Runs with GFN1-xTB in tblite 0.8.0 are used to find the biaxial strain in the (0001) plane at which the minimum direct gap of Si5SnC6 (P3m1) equals 2.451 eV within 0.010 eV. Calculations are available only at the following settings: -2.4, -1.6, -0.8 and 0 %.

A first calculation at 0 % yields 2.531 eV. Starting at an extreme setting gave a value above the target. The remaining candidates therefore all lie on one side, and -0.8 % is tried next. The result is 2.484 eV. From the last two runs, a linear estimate gives about -1.36 %. The closest available setting, -1.6 %, yields 2.427 eV. Neither -1.6 % nor -0.8 % gives a result within the tolerance, although the target of 2.451 eV falls between them and no setting lies in between. Of the two, -1.6 % comes closer, with 2.427 eV. A straight line through both results meets the target at roughly -1.26 %.